The task: find, among 10 crystals of three elements, one with a mean nearest-neighbour distance of 2.805 Å, to within 0.030 Å. Each candidate is calculated separately with rev-vdW-DF2 in VASP 6.6.1. For every candidate, we already know the mean atomic mass:

<table>
<tr><th>candidate</th><th>structure</th><th>mean atomic mass (u)</th></tr>
<tr><td>AgAu3O8</td><td>Amm2</td><td>69</td></tr>
<tr><td>AlBN2</td><td>P-3m1</td><td>16</td></tr>
<tr><td>ZnPbTe2</td><td>Pmn2_1</td><td>132</td></tr>
<tr><td>CrSbO3</td><td>P4mm</td><td>44</td></tr>
<tr><td>ReMo3S8</td><td>Imm2</td><td>61</td></tr>
<tr><td>Ge2OF2</td><td>C2/m</td><td>40</td></tr>
<tr><td>Ge2Sb2S5</td><td>P-3m1</td><td>61</td></tr>
<tr><td>ReSnSe4</td><td>P-3m1</td><td>103</td></tr>
<tr><td>ZrPdTe4</td><td>P2/m</td><td>118</td></tr>
<tr><td>Mo2TeSe</td><td>P3m1</td><td>100</td></tr>
</table>

We use a trend from earlier results. In crystals of three elements, the mean nearest-neighbour distance is mostly larger when the mean atomic mass is higher.

We start with ReSnSe4. The result is 2.633 Å. The result is below the target. Next: a crystal with a higher mean atomic mass, namely ZrPdTe4 (118 u). Result: 2.801 Å. So ZrPdTe4 is the answer. Its value of 2.801 Å meets the target of 2.805 Å.